For TaNbCN (P3m1), the biaxial strain in the (0001) plane is sought at which the density equals 9.25 g/cm³ to within 0.02 g/cm³. The runs are done with PBE in GPAW. Runs are available only at -2.4, -1.2, 0, +1.2 and +2.4 %.

A first calculation at 0 % yields 9.13 g/cm³. It is known that stretching a crystal usually lowers its density. The value so far being too low, -2.4 % was chosen next and gave 9.38 g/cm³. A linear estimate from the last two results puts the target near -1.2 %. The closest setting is -1.2 %, which gives 9.25 g/cm³. The value is close enough to the target, so no further run is needed. The search took three runs.